The question was which of 13 crystals that contain sodium had a maximum zone-centre phonon frequency without LO shift of 3511.34 cm⁻¹, within 100.00 cm⁻¹. The maximum zone-centre phonon frequency without LO shift was calculated with SevenNet-l3i5+D3(BJ) in SevenNet 0.13.0, one candidate at a time.

Already known for all candidates was the mean atomic mass, as shown in the following table.

| candidate | structure | mean atomic mass (u) |
|---|---|---|
| CsNaTa2O6 | P4/mmm | 61.4 |
| Na2InH4IO4 | P4/nmm | 29.6 |
| Na2InH4BrO4 | P4/nmm | 25.7 |
| NaLaHf2O6 | I-42m | 61.5 |
| NaLiTa2Se6 | R32 | 86.6 |
| BaNaHfNbO6 | F-43m | 52.8 |
| NaLaPb2O6 | I-42m | 67.2 |
| CsNaI2O8 | R-3m | 44.8 |
| Na2HfZnO4 | C2/m | 44.2 |
| NaSr2Ta3O10 | P4/mmm | 56.3 |
| NaMg2Ta3O10 | P4/mmm | 48.4 |
| KNaH2O2 | Pm | 16.0 |
| Na3SbO4 | I-43m | 31.8 |

Earlier results for crystals that contain sodium had shown that those with a higher mean atomic mass mostly had a lower maximum zone-centre phonon frequency without LO shift, and this guided the choice. For NaMg2Ta3O10, the first candidate, the maximum zone-centre phonon frequency without LO shift was 907.23 cm⁻¹. The result fell short of the target, and a candidate with a lower mean atomic mass was chosen, Na2InH4BrO4 at 25.7 u. This gave 3558.23 cm⁻¹. The crystal Na2InH4BrO4 met the target with 3558.23 cm⁻¹, after two runs.